Volume per atom of NiGe (Pnma) as a function of strain along [001] under uniaxial stress

Using UPET 0.3.1 with PET-OMAD-S, we search for the strain along [001] under uniaxial stress that brings the volume per atom of NiGe (Pnma) to 13.051 Å³ within 0.009 Å³. The accessible settings are restricted to -2, -1, 0, +1 and +2 %.

A first calculation at 0 % yields 13.103 Å³.

Because stretching a crystal usually gives it more volume, a value that is too high points to -2 %. It gives 13.011 Å³.

The last two results, joined by a straight line, meet the target near -1.1 %. At -1 %, the closest available setting, the value is 13.056 Å³.

This is within tolerance of the target, and no further runs are needed.